**A target maximum zone-centre phonon frequency without LO shift among crystals of three elements**

We calculate the maximum zone-centre phonon frequency without LO shift of 14 crystals of three elements one by one with r2SCAN+D3(BJ)-ATM in the unnamed plane-wave code until one reaches 342.88 cm⁻¹ within 30.00 cm⁻¹. The mean atomic mass of each candidate is already known and appears in the following table.

| candidate | structure | mean atomic mass (u) |
|---|---|---|
| TiZnO3 | R-3 | 32.25 |
| HfSnO4 | F-43m | 60.20 |
| ScAuO2 | P6_3/mmc | 68.48 |
| Al2PN | R3m | 24.74 |
| YCuO2 | R-3m | 46.11 |
| GaInSe2 | R3m | 85.62 |
| CsTaO3 | cubic perovskite | 72.37 |
| LiNbO2 | P6_3/mmc | 32.96 |
| Zn4SeS3 | P3m1 | 54.58 |
| Ca4Bi2O | I4/mmm | 84.90 |
| TaBiBr8 | P2/m | 102.92 |
| LiTaO3 | R3c | 47.18 |
| Cs2SiF6 | Fm-3m | 45.32 |
| AlGaSe5 | I-4 | 70.22 |

For crystals of three elements, earlier results link a higher mean atomic mass to a mostly lower maximum zone-centre phonon frequency without LO shift, and the search relies on this link. For the first candidate, Al2PN, the calculation yields 664.33 cm⁻¹. The value exceeds the target, so we move to Zn4SeS3, whose mean atomic mass of 54.58 u is higher. It gives 342.60 cm⁻¹. The result matches the target within the tolerance, which identifies this crystal as the one sought.